For Ba2TiPbO6 (Amm2), the biaxial strain in the (001) plane is sought at which the band gap equals 0.59 eV within a tolerance of 0.04 eV. The band gap is calculated with TPSS using VASP 6.6.1. The crystal structures had been relaxed with r2SCAN beforehand. Calculations are available only at -1.5, 0, +1.5 and +3 %.

A first calculation at 0 % yields 0.84 eV.

Since the result exceeds the target and the direction of the dependence is not yet known, a further run follows at +1.5 %. The result there is 0.60 eV.

With this result inside the tolerance, the search is complete after two runs.